# Searching single layers for a given work function

So we have 12 single layers to pick from. Target work function: 5.083 eV, tolerance 0.080 eV. Calculations are PBE+D3(BJ) in VASP, one crystal at a time.

Here is what earlier calculations give for the mean nearest-neighbour distance of each candidate.

```json
[
  {"candidate": "VSnSe3S", "mean nearest-neighbour distance (Å)": 2.471},
  {"candidate": "Nb5S8", "mean nearest-neighbour distance (Å)": 2.455},
  {"candidate": "NbMoS4", "mean nearest-neighbour distance (Å)": 2.421},
  {"candidate": "Hf3TaSe8", "mean nearest-neighbour distance (Å)": 2.639},
  {"candidate": "Pt3Te2", "mean nearest-neighbour distance (Å)": 2.645},
  {"candidate": "ZrTe5", "mean nearest-neighbour distance (Å)": 2.900},
  {"candidate": "TiTaSe2S2", "mean nearest-neighbour distance (Å)": 2.481},
  {"candidate": "W4Te7Se", "mean nearest-neighbour distance (Å)": 2.722},
  {"candidate": "AlSb", "mean nearest-neighbour distance (Å)": 2.785},
  {"candidate": "Nb3MoS8", "mean nearest-neighbour distance (Å)": 2.439},
  {"candidate": "FeS", "mean nearest-neighbour distance (Å)": 2.163},
  {"candidate": "NbWS4", "mean nearest-neighbour distance (Å)": 2.422}
]
```

Earlier results for single layers show a pattern. Those with a larger mean nearest-neighbour distance mostly have a smaller work function. We use that to pick the next candidate.

First candidate: Nb5S8. Result: 5.955 eV.

The value is too high, so we move to a larger mean nearest-neighbour distance. We take Pt3Te2 (2.645 Å) and get 3.718 eV.

Linear estimate: a mean nearest-neighbour distance of about 2.529 Å. Closest remaining: TiTaSe2S2, at 2.481 Å. Value: 5.045 eV.

So this is the crystal we were looking for.